**Searching crystals of space group Pmmm for a wanted density of states near the Fermi level**

Goal: a density of states near the Fermi level of 0.20 states/eV per atom, within 0.03 states/eV per atom, among 13 crystals of space group Pmmm. Method: r2SCAN+rVV10 in VASP 6.6.1, applied to one candidate after another. These calculations use structures that were relaxed with PBE.

The candidates and their known mean atomic mass:

```
candidate   mean atomic mass (u)
Co2NiPt                    92.91
MgZnHg2O4                  69.36
FeNiPdPt                  104.01
Al3Co2CuW2                 78.75
MnFeNiPt                   91.14
NbAlB4                     27.19
Al4NiCu2Pt                 61.10
ZrHfSi2                    81.47
Cu3SeC                     56.32
ZrAlB4                     26.91
Ta2Co3Ru3                 105.24
FeCoNiPt                   92.14
HfAlB4                     41.45
```

Earlier results for crystals of space group Pmmm show a trend. Those with a higher mean atomic mass mostly have a higher density of states near the Fermi level. We use this to guide the choice.

The search begins with Ta2Co3Ru3, which gives 0.97 states/eV per atom. Above the target, so we move to a lower mean atomic mass. NbAlB4 (27.19 u) yields 0.20 states/eV per atom. This crystal is the one sought. The search took two runs.